Using r2SCAN in VASP 6.6.1, we work through 13 films that contain lanthanum, one at a time, in search of a band gap of 1.459 eV within 0.100 eV.

The table below collects the mean nearest-neighbour distance of every candidate from earlier calculations.

| candidate | crystal structure | film | mean nearest-neighbour distance (Å) |
|---|---|---|---|
| LaTi2TaO8(100) | I-4m2 | 10.6 Å | 1.87 |
| LaLuO3(11-20) | P3m1 | 3.7 Å | 2.15 |
| LaCuO2(11-20) | R-3m | 3.9 Å | 1.90 |
| LaSO(110) | Cmce | 5.4 Å | 2.15 |
| CaLaAlO4(100) | I4mm | 5.6 Å | 2.01 |
| LaVO4(110) | I4_1/amd | 10.5 Å | 1.83 |
| LaAgSb2(100) | P4/nmm | 6.6 Å | 2.97 |
| KLaNb2O6(100) | I-42m | 8.5 Å | 2.08 |
| LaCuSeO(100) | P4/nmm | 4.0 Å | 2.34 |
| LaZnSbO(100) | P4/nmm | 6.3 Å | 2.46 |
| LaInO(100) | P4/nmm | 6.1 Å | 2.54 |
| LaRhSi3(100) | I4mm | 6.4 Å | 2.53 |
| LaNiBN(100) | P4/nmm | 7.4 Å | 1.86 |

Earlier results for films that contain lanthanum show that those with a larger mean nearest-neighbour distance mostly have a smaller band gap. This guides the choice of candidates.

The first candidate is CaLaAlO4(100), and its band gap comes out as 2.460 eV. Since the result is too high, the next candidate has a larger mean nearest-neighbour distance. We choose LaCuSeO(100) (2.34 Å) and obtain 1.412 eV. This crystal is the one the search looks for, so it ends here.